### Finding the pressure that gives Be (hcp) the required maximum zone-centre phonon frequency without LO shift

Target: a maximum zone-centre phonon frequency without LO shift of 777 cm⁻¹ for Be (hcp), within 5 cm⁻¹. Setting varied: pressure. Method: PBEsol in GPAW. Only the settings 0, 4, 8, 12 and 16 GPa can be used here, so any value in between has to be judged from these runs.

At 0 GPa, the result is 694 cm⁻¹. Starting from an extreme setting, the first result was too low. Settings on that side are exhausted by definition, so we move inward to 8 GPa. The result there is 750 cm⁻¹.

The last two runs suggest, by a straight line, a setting of about 11.9 GPa. At 12 GPa, the closest available, the result is 775 cm⁻¹. That result is close enough to the target, and the search ends.